Task: set the strain along [1-100] under uniaxial stress so that the density of SrPtAs (P6_3/mmc) is 8.370 g/cm³, within 0.004 g/cm³. Method: r2SCAN. Program: the unnamed code. The available settings are -3.6, -2.4, -1.2 and 0 %. No other setting can be run.

The first run, at 0 %, gives 8.345 g/cm³. The value is too low. We know that stretching a crystal usually lowers its density. So we move to −1.2 %. The result is 8.370 g/cm³. This lies within the tolerance. The search is complete after two runs.